Among 12 crystals of space group P1 that contain oxygen, one with a band gap of 2.569 eV is sought. The tolerance is 0.080 eV. Candidates are calculated one after the other with PBEsol in VASP. Earlier calculations give the mean nearest-neighbour distance of each candidate. The table lists them.

```
candidate     mean nearest-neighbour distance (Å)
ScInSiGeO7                                   1.76
ZrSi3Sn2O12                                  1.71
Na3LiVInO6                                   1.92
ZrTiSi2O8                                    1.68
AlGa7C2O8                                    1.86
Zn2Ag4Si2S7O                                 2.15
Ba2PbAs2O8                                   1.91
ZrSiGeSnO8                                   1.73
ZrHf2SnO8                                    2.04
TaNb3N4O4                                    2.01
BaSr3Sn4O8                                   2.21
Zr3Hf3O2                                     2.23
```

Among crystals of space group P1 that contain oxygen, a larger mean nearest-neighbour distance mostly goes with a smaller band gap. Earlier results show this. The choice of candidate follows from it.

The search starts with TaNb3N4O4. The result is 1.600 eV. The result is below the target. So a crystal with a smaller mean nearest-neighbour distance comes next: AlGa7C2O8, at 1.86 Å. It yields 2.867 eV. The last two results suggest, on a straight line, a mean nearest-neighbour distance of about 1.90 Å. The nearest candidate still open is Ba2PbAs2O8 (1.91 Å). Its result is 3.459 eV. The value for Ba2PbAs2O8 lies further off than before. Other things besides the mean nearest-neighbour distance matter. The search proceeds. To bring the value down I take Na3LiVInO6, whose mean nearest-neighbour distance of 1.92 Å is larger. It yields 2.583 eV. Na3LiVInO6 reaches the target of 2.569 eV with 2.583 eV. That took four runs.